At which share of Sn replaced by Ge does Sn (I4_1/amd) reach a volume per atom of 20.5 Å³, within 0.4 Å³? We determine this by PBEsol calculations with VASP. Each run must use one of the settings 0, 25, 50, 75 and 100 %. Other settings are not available.

We start at 25 % and obtain 24.7 Å³. The result lies above the target. Since one run gives no direction, we probe at 50 % and get 22.6 Å³. A straight line through the two latest points gives about 75 %. We run the nearest available setting, 75 %, and get 20.5 Å³. The target is reached within the tolerance after three runs, and the search is complete.

For reference, all runs are collected in the following table in the order they were carried out.

| share replaced (%) | volume per atom (Å³) |
|---|---|
| 25 | 24.7 |
| 50 | 22.6 |
| 75 | 20.5 |